I want to find the biaxial strain in the (001) plane at which the density of TiC (rock salt) reaches 4.927 g/cm³, within 0.010 g/cm³, using GFN1-xTB calculations in tblite. The settings open to me are -1.2, 0, +1.2 and +2.4 %, and nothing else.

I started at 0 % and got 5.073 g/cm³. The current value is too high, and stretching a crystal usually lowers its density. That points me to +1.2 %, which came out at 4.998 g/cm³.

The last two runs, joined by a straight line, point to about +2.3 %. The closest I can take is +2.4 %, which gives 4.923 g/cm³. Good enough: the result is within tolerance, and I made three runs in total.